At which share of Sc replaced by Ga does the formation energy of Sc3AlO6 (R3) come to −2.6583 eV/atom, within 0.0600 eV/atom? Calculations with PBEsol in VASP answer this. The data set covers 0, 33.3, 66.7 and 100 % and no intermediate settings.

Starting at 33.3 % gives a value of −3.0562 eV/atom.

One run cannot show the direction, and this one came out too low. The next run, at 0 %, gives −3.4722 eV/atom.

Following a straight line through the last two points, the target should be reached near 65 %. At 66.7 %, the closest available setting, the result is −2.6421 eV/atom.

This is within the tolerance, so the search ends here.